**Screening crystals that contain selenium by volume per atom**

Calculations with PBE+D3(BJ), run in VASP 6.6.1, are used here to find which of 11 crystals that contain selenium has a volume per atom of 24.45 Å³, within a tolerance of 0.40 Å³, testing one candidate at a time.

The mean atomic mass needs no new calculation, since it is known for every candidate. Here it is.

```json
[
  {"candidate": "Ti2SeS3 (P-3m1)", "mean atomic mass (u)": 45},
  {"candidate": "ReMoSe2S2 (R3m)", "mean atomic mass (u)": 84},
  {"candidate": "NbMoSeS3 (Cm)", "mean atomic mass (u)": 61},
  {"candidate": "ScSbTe2Se (R3m)", "mean atomic mass (u)": 100},
  {"candidate": "Nb3VTe4Se4 (P3m1)", "mean atomic mass (u)": 96},
  {"candidate": "Sc4SbAs3Te4Se8 (R3m)", "mean atomic mass (u)": 83},
  {"candidate": "NaTi3Se6 (P-3m1)", "mean atomic mass (u)": 64},
  {"candidate": "SbAsTe2Se (P2_1/m)", "mean atomic mass (u)": 106},
  {"candidate": "GaInTeSe2 (R3m)", "mean atomic mass (u)": 94},
  {"candidate": "ZrHf2Se5S (P3m1)", "mean atomic mass (u)": 97},
  {"candidate": "W3MoSe6S2 (Pm)", "mean atomic mass (u)": 99}
]
```

Earlier results for crystals that contain selenium show that those with a higher mean atomic mass mostly have a larger volume per atom as well. This trend guides the choice among the candidates.

1. The calculation for ReMoSe2S2, the first candidate, gives 18.29 Å³.
2. Too low, so we move to a higher mean atomic mass. The choice is SbAsTe2Se, whose mean atomic mass is 106 u, and its result is 27.66 Å³.
3. The last result lies above the target, which calls for a lower mean atomic mass. The candidate GaInTeSe2, at 94 u, yields 24.80 Å³.

The target of 24.45 Å³ has now been reached closely enough, and this crystal ends the search after three runs.